### Finding the biaxial strain in the (11-20) plane that gives Y2O3 (P-3m1) the wanted density

For Y2O3 (P-3m1), we look for the biaxial strain in the (11-20) plane at which the density comes to 5.30 g/cm³, allowing 0.01 g/cm³ either way. We use MACE-MPA-0 in MACE 0.3.16 for each calculation. The available settings are 0, +1, +2 and +3 %, and runs can only be done at these values.

For a start, we try 0 %, which gives 5.41 g/cm³. The current result is too high. We can use what we know, namely that stretching a crystal usually lowers its density, to pick +2 % as the next setting. It gives 5.30 g/cm³. We have hit the target of 5.30 g/cm³ closely enough, so no more runs are needed. In total the search took two runs.